The question is at which share of N replaced by C the lattice parameter a of TiN (rock salt) reaches 4.2458 Å, within 0.0050 Å. Calculations with r2SCAN+rVV10 in the unnamed plane-wave code answer it. No runs can be made at settings other than 0, 25, 50, 75 and 100 %.

The first run is made at 75 %. It gives 4.2940 Å.

The result lies above the target. The direction of change is not yet known. A second run follows at 50 %. It gives 4.2697 Å.

By a straight line through the last two points, the target lies near 25 %. 25 % is the nearest setting available. It yields 4.2463 Å.

This matches the target of 4.2458 Å closely enough. The search ends.

The following table gives every run described so far. The rows follow the order in which the runs were made.

```
share replaced (%)   a (Å)
75                  4.2940
50                  4.2697
25                  4.2463
```